Here we look for a crystal with a maximum zone-centre phonon frequency without LO shift of 284 cm⁻¹, within 6 cm⁻¹, among 11 crystals with the half-Heusler structure. One candidate at a time is calculated with r2SCAN using VASP.

Here is the bulk modulus of every candidate, taken from earlier calculations:

| candidate | bulk modulus (GPa) |
|---|---|
| ZrCoAs | 164 |
| HfNF | 236 |
| MnPtSb | 119 |
| LuNiBi | 94 |
| VFeSb | 176 |
| CuPtSb | 134 |
| NbCoSi | 207 |
| ScNiBi | 99 |
| YPdGe | 96 |
| NiRuSi | 208 |
| InNiSb | 95 |

Here a trend helps: among crystals with the half-Heusler structure, a higher bulk modulus mostly goes with a higher maximum zone-centre phonon frequency without LO shift, according to earlier results. This guides which candidate to try next. As a first try, HfNF gives 558 cm⁻¹. The value lies above the target. A crystal with a lower bulk modulus is therefore next: MnPtSb, whose bulk modulus is 119 GPa. It gives 183 cm⁻¹. Using a straight line through the two latest results, the estimate is a bulk modulus of about 151 GPa. Of the candidates left, ZrCoAs (164 GPa) is closest, and its result is 253 cm⁻¹. From the last two results, a linear estimate points to a bulk modulus of roughly 184 GPa. We try VFeSb, whose bulk modulus of 176 GPa is nearest, and obtain 281 cm⁻¹. This crystal matches the target, which ends the search after four runs.